Here we search among 10 crystals of space group R3m for one with a mean nearest-neighbour distance of 2.664 Å, within 0.020 Å. Each candidate is calculated in turn with PBE in VASP.

Each candidate comes with a known mean atomic mass, as listed below.

| candidate | mean atomic mass (u) |
|---|---|
| InCuO2 | 52.6 |
| LuFeCoO4 | 50.5 |
| TaVMo2C4 | 59.0 |
| LaFeSe3 | 86.3 |
| AlB4PN4 | 15.7 |
| ZrTi2Nb2N5 | 44.3 |
| Zr3Sn2Pb5O15 | 71.5 |
| Hg5TeSe2S2 | 135.3 |
| InBAs2 | 68.9 |
| AlGa2In2P5 | 55.1 |

Earlier results for crystals of space group R3m show that those with a higher mean atomic mass mostly have a larger mean nearest-neighbour distance, and we use this to guide the choice.

1. We start with InCuO2, which gives 2.080 Å.
2. The result is below the target, so we pick a crystal with a higher mean atomic mass. Hg5TeSe2S2, at 135.3 u, gives 2.660 Å.

This crystal meets the target of 2.664 Å within the tolerance, which ends the search after two runs.